Using SIESTA 5.4.2 with PW91, I looked for the shear strain between [010] and [100] at which the mean nearest-neighbour distance of TaNbV2O10 (Pm) came to 1.7835 Å, allowing a deviation of 0.0007 Å. I was limited to runs at 0, +1.12, +2.25 and +3.38 %, so no intermediate settings were tried.

I started at 0 %, which gave 1.7855 Å. The result from the first run, made at an end setting, was too high. Because no setting existed past that end, the search could only continue in one direction, and +1.12 % gave 1.7820 Å. The target of 1.7835 Å could not be reached with the available settings. It sat between the results for the adjacent settings 0 % and +1.12 %, neither of which was within the tolerance. +1.12 % was the closer one, at 1.7820 Å, and linear interpolation suggested about +0.6 %.